Among 10 crystals that contain platinum, one with a mean nearest-neighbour distance of 2.5017 Å is sought. The tolerance is 0.0200 Å. Calculations run one by one with MACE 0.3.16 and MACE-MPA-0.

The table gives the known mean atomic mass for every candidate.

```
candidate           mean atomic mass (u)
PrInPt4 (F-43m)                   172.67
Pd5PtSiGe2 (Pm)                   100.06
Mg2Pt (P6_222)                     81.23
Co2Ni4PdPt (Pmmm)                  81.77
NiPt3 (Cu3Au type)                160.98
CoNi2PtB2 (Fmm2)                   65.50
FeNi2Pt2 (R-3m)                   112.68
HgPt (P4/mmm)                     197.84
NiPtRu2Si3Ge (Pm)                  76.60
Pt2Si (Pnma)                      139.41
```

This search draws on earlier results for crystals that contain platinum. In those, the mean nearest-neighbour distance was mostly larger when the mean atomic mass was higher. The next candidate is chosen accordingly.

The calculation for PrInPt4 comes first. Its mean nearest-neighbour distance is 2.8787 Å. This is above the target. The next candidate should have a lower mean atomic mass. The choice is Pd5PtSiGe2 (100.06 u), which gives 2.4947 Å. The crystal matches the target within the tolerance. No further candidates are needed.